# Screening crystals that contain lithium by volume per atom

Calculations with MACE-MPA-0 in MACE, made for one candidate at a time, are to find which of 13 crystals that contain lithium has a volume per atom of 12.0 Å³, within 0.6 Å³. The candidates and their known mean atomic masses are as follows.

| candidate | mean atomic mass (u) |
|---|---|
| LiMnF4 (I4_1/amd) | 23.0 |
| LiInTe2 (Fd-3m) | 94.2 |
| CaLiBi (half-Heusler) | 85.3 |
| LiMg2In2Ni3 (P-4m2) | 57.7 |
| Li7AgO4 (P-43m) | 18.4 |
| Li6NiPb2 (P-62m) | 57.2 |
| CsLiNb2O6 (R3m) | 42.2 |
| NaLi3TiSe4 (P-43m) | 45.3 |
| NaLiTa2O6 (Cmmm) | 48.8 |
| Li2HfWO6 (C2) | 47.2 |
| Cs4Na3LiSi2O8 (P1) | 44.0 |
| LiLaCdP2 (Pmmm) | 64.0 |
| Li2AlAg (F-43m) | 37.2 |

Among crystals that contain lithium, a higher mean atomic mass has mostly gone together with a larger volume per atom in earlier results, and the choice of candidates follows this trend.

For LiMg2In2Ni3, the first candidate, the calculated volume per atom is 15.4 Å³. Too high a result calls for a lower mean atomic mass. The choice falls on Li2HfWO6, whose mean atomic mass is 47.2 u, and it gives 12.9 Å³. A linear estimate from the last two results places the target near a mean atomic mass of 43.4 u. The closest remaining candidate is Cs4Na3LiSi2O8, at 44.0 u, which yields 18.6 Å³. The rule of thumb fails for Cs4Na3LiSi2O8, whose result lies further from the target. Other things besides the mean atomic mass matter, and the search continues. Since the value is too high, LiMnF4 is chosen next for its lower mean atomic mass of 23.0 u. It yields 12.0 Å³. With this result the search is complete after four runs, and this crystal is the one sought.